Task: among 12 crystals of space group Immm, find one whose longitudinal speed of sound is 6.26 km/s, within 0.20 km/s. Candidates are computed one after another. We use PET-MAD-S 1.6 in UPET 0.3.1.

Earlier calculations give the mean nearest-neighbour distance of each candidate. The table lists these values.

| candidate | mean nearest-neighbour distance (Å) |
|---|---|
| HfTa2C3 | 2.240 |
| Y2In3N5 | 2.345 |
| ZrTi2N3 | 2.140 |
| Ga2InN3 | 2.111 |
| Cd3Se2S | 2.768 |
| Li4AgBr2Cl3 | 2.621 |
| Ti4VN5 | 2.096 |
| MgTiB4 | 1.972 |
| ZrTi4N5 | 2.127 |
| Sc3In2N5 | 2.252 |
| Ti3V2N5 | 2.087 |
| AlMo3 | 2.648 |

Earlier results for crystals of space group Immm show a pattern. Those with a larger mean nearest-neighbour distance mostly have a lower longitudinal speed of sound. This guides the choice.

1. We start with Ga2InN3. The result is 6.98 km/s.
2. Too high. The next candidate needs a larger mean nearest-neighbour distance. We take Sc3In2N5, at 2.252 Å. The result is 7.66 km/s.
3. Sc3In2N5 breaks the rule of thumb. Its result moved away from the target. The mean nearest-neighbour distance does not settle the matter alone. We keep searching. To bring the value down I chose Y2In3N5, with a larger mean nearest-neighbour distance (2.345 Å). It gives 6.27 km/s.

The result meets 6.26 km/s. So this crystal is the answer.